# Selecting one of the crystals that contain sodium by its density

Which of 14 crystals that contain sodium has a density of 2.76 g/cm³, within 0.10 g/cm³? The density is calculated for one candidate at a time, with PBEsol in VASP.

The mean atomic mass is already available for each candidate. It is shown in the table.

```
candidate                   mean atomic mass (u)
NaAg (Fd-3m)                                  65
Na2Cl (R-3m)                                  27
NaGeBr3 (cubic perovskite)                    67
NaCl (zinc blende)                            29
NaMgF3 (cubic perovskite)                     21
NaH12ClO6 (P1)                                 8
NaHF2 (C2/m)                                  15
NaI (zinc blende)                             75
NaI (P6_3/mmc)                                75
NaSrCl3 (Pna2_1)                              43
NaScSe2 (C2/m)                                56
NaI (NiAs type)                               75
NaRhTe (P-6m2)                                84
NaI (Cm)                                      75
```

Earlier results for crystals that contain sodium suggest a rule. A higher mean atomic mass mostly comes with a higher density. Candidates were chosen with this in mind. The search begins with NaI (Cm), which gives 3.69 g/cm³. The value is too high. The search moves to a lower mean atomic mass. NaScSe2, with 56 u, gives 4.17 g/cm³. For NaScSe2, the value went the wrong way. So the mean atomic mass alone does not decide the result. The search goes on. Since the value is too high, a candidate with a lower mean atomic mass follows, namely NaCl with 29 u. The calculation gives 1.65 g/cm³. A straight line through the two latest results points to a mean atomic mass near 41 u. NaSrCl3 has a mean atomic mass of 43 u, the closest among those left. The result is 2.72 g/cm³. The crystal meets the condition. The search took four runs.